## A search over biaxial strain in the (010) plane for a target minimum direct gap in Si3Sn (Fmm2)

We want to find the biaxial strain in the (010) plane at which Si3Sn (Fmm2) has a minimum direct gap of 0.536 eV, to within 0.010 eV. The calculations are done with r2SCAN in VASP. We took the crystal structures from an earlier relaxation with PBEsol. No settings other than -1.5, -0.75, 0 and +0.75 % can be used for a run.

We begin with -1.5 %, which yields 0.580 eV. Because the opening run was made at an extreme setting and already gave a value that is too high, the search can only move in one direction. We continue with 0 %, which yields 0.484 eV.

A straight line through the two latest points gives about -0.81 %. We run the nearest available setting, -0.75 %, and get 0.532 eV. Since this value is within the tolerance, we stop here, after three runs.

The following table summarises the runs in the sequence in which they were performed.

```
strain (%)  minimum direct gap (eV)
-1.5                          0.580
0                             0.484
-0.75                         0.532
```